## Finding the strain along [0001] under uniaxial stress that gives Ga4InSbP4 (R3m) a chosen uniaxial stress

The question is at which strain along [0001] under uniaxial stress the uniaxial stress of Ga4InSbP4 (R3m) reaches 1.352 GPa, within 0.100 GPa. Calculations with LDA in SIESTA answer it. The permitted settings are -1, -0.5, +0.5 and +1 %. Runs at other settings are not possible.

Run one is at -0.5 %. It gives -0.667 GPa. The value so far is too low. It is known that more stretching needs more tensile stress. The next setting is chosen on the side this points to. That setting is +0.5 %. It gives 0.691 GPa. Drawing a straight line through the last two results gives about +0.99 %. The closest setting available is +1 %. It yields 1.351 GPa. This is close enough to the target. No further runs are needed.